For InAlN2 (P3m1), we want the thickness of a film with (11-20) faces at which its surface energy equals 1.444 J/m² within 0.009 J/m². Runs with PET-OMAD-S in UPET 0.3.1 settle this. Calculations were possible only at 4.9, 6.6, 8.2 and 9.8 Å.

We start at 8.2 Å, which gives 1.478 J/m².

That is too high, and one run does not tell us which way to go, so a second run follows at 4.9 Å. It gives 1.625 J/m².

The last step went the wrong way, so we go to the other side, to 9.8 Å. It gives 1.446 J/m².

The result is within the tolerance, so the search is complete after three runs in total.